# Adjusting pressure to reach a target lattice parameter c in NbSiC2 (P6_3mc)

For NbSiC2 (P6_3mc), the pressure is sought at which the lattice parameter c equals 10.617 Å to within 0.020 Å. The calculations employ PBEsol and were run in VASP. It should be noted that results can be obtained only at 0, 5, 10 and 20 GPa.

The initial run was made at 0 GPa and produced 10.967 Å. Because pressure usually shortens the lattice parameters, a value that is too high indicates which side of the range to pursue. The run at 5 GPa was chosen on that basis and yields 10.871 Å. A linear estimate from the last two results places the target at about 18.2 GPa. The run was made at 20 GPa, the closest setting available, and yielded 10.627 Å. The tolerance is met, and the search is accordingly closed.